Our goal was a volume per atom of 22.690 Å³, within 0.030 Å³, for SnS2 (CdI2 type). The question was which biaxial strain in the (0001) plane gave this, and we found out by calculation with PBE+D3(BJ) in VASP 6.6.1. We could only run calculations at -0.75, 0, +0.75 and +1.5 %, so we limited the search to these settings.

We began with a run at 0 %, which gave 22.515 Å³. We were too low at this stage. Since stretching a crystal usually gives it more volume, we moved to +0.75 %, on the side that should correct this. That run gave 22.698 Å³. This met the target of 22.690 Å³ within the tolerance, so we stopped.